## Reaching a chosen band gap in Ga2SeS (R3m) by adjusting the pressure

For Ga2SeS (R3m), the pressure giving a band gap of 0.76 eV within 0.01 eV is sought through LDA calculations in SIESTA. Prior to these calculations, the geometries were relaxed using PBE+D3(BJ). Runs are available at 0, 1.5, 3, 4.5 and 6 GPa and at no intermediate values.

A first calculation at 0 GPa returns 0.95 eV. Starting from the outermost setting produced a result that was too high. This leaves one side of the range, and 1.5 GPa is tried next, giving 0.94 eV. The last step went the right way but not far enough, so 4.5 GPa is next. It gives 0.76 eV. Since this matches the target of 0.76 eV within the tolerance, no further runs are needed.